### Finding the strain along [1-100] under uniaxial stress that gives HgO (P3_221) a chosen volume per atom

Here the task is to find the strain along [1-100] under uniaxial stress that brings the volume per atom of HgO (P3_221) to 16.786 Å³, with a tolerance of 0.009 Å³. The runs are done with MACE-MPA-0+D3(BJ) in MACE. Keep in mind that the only settings I am able to compute are -0.75, 0, +0.75 and +1.5 %.

Starting at 0 %, I find 16.843 Å³.

I have a value that is too high. Because stretching a crystal usually gives it more volume, the next setting to try is −0.75 %, and it yields 16.789 Å³. That meets the target 16.786 Å³ within the tolerance, and I stop.